The aim is to find, among 11 crystals that contain boron, a crystal whose density is 4.020 g/cm³ to within 0.200 g/cm³. Candidates are calculated one after another using SevenNet-l3i5 in SevenNet.

The candidates and their mean atomic mass, which is already known, are given below.

```
candidate  structure  mean atomic mass (u)
Co3B            Pnma                    47
CoPtB2        Pmn2_1                    69
ScB4As5          R3m                    46
LuTiB2O6         R-3                    34
B3SbAs2         P3m1                    51
CoNiB2          Amm2                    35
V3B2          P4/mbm                    35
Al2GaBN4          Cm                    24
HfB2          P6/mmm                    67
AlIn2BN4          Cm                    40
Au2BC2        I4/mmm                    86
```

In earlier results for crystals that contain boron, the mean atomic mass and the density mostly rise together, so that a higher mean atomic mass tends to accompany a higher density. This informs the choice of candidate. Calculation begins with CoNiB2, which gives 7.295 g/cm³. Being too high, the last result points to a lower mean atomic mass. Al2GaBN4, with 24 u, is calculated next and gives 4.070 g/cm³. This crystal therefore meets the requirement, and the search concludes after two runs.